## Adjustment of share of Se replaced by S to obtain a given lattice parameter a in MoSe2 (single layer)

The search described here concerns the share of Se replaced by S at which the lattice parameter a of MoSe2 (single layer) attains 3.16 Å, allowing a deviation of 0.01 Å. It relies on calculations with Stillinger-Weber, run in LAMMPS 22 Jul 2025. Calculations can be performed only at the following settings: 0, 16.7, 50, 83.3 and 100 %.

A first calculation is carried out at 16.7 % and returns 3.28 Å.
As the value is too high and the direction of change is not yet known, a second run at 0 % is performed, with a result of 3.31 Å.
Drawing a straight line through the two most recent runs gives an estimate of about 83 %. Of the available settings, 83.3 % lies nearest, and the run there gives 3.15 Å.
This value lies within the tolerance, and the search concludes.